**Strain along [0001] under uniaxial stress required for a target maximum atomic spin moment in CoIr (R-3m)**

The question was at which strain along [0001] under uniaxial stress the maximum atomic spin moment of CoIr (R-3m) reached 1.429 μB, within 0.006 μB. It was answered with PBE calculations in VASP. Structural relaxation had been done beforehand with PBEsol. Runs were available for -2.4, -1.2, 0, +1.2 and +2.4 %, and only for these.

A first run was made at 0 %. It gave 1.487 μB. The first value exceeded the target, and a second run at +1.2 % was needed to find the direction. It gave 1.516 μB. From the last two runs, a linear estimate placed the target near -2.4 %. Since -2.4 % was the closest available setting, it was used, giving 1.431 μB. This was within the tolerance, and the search ended after three runs.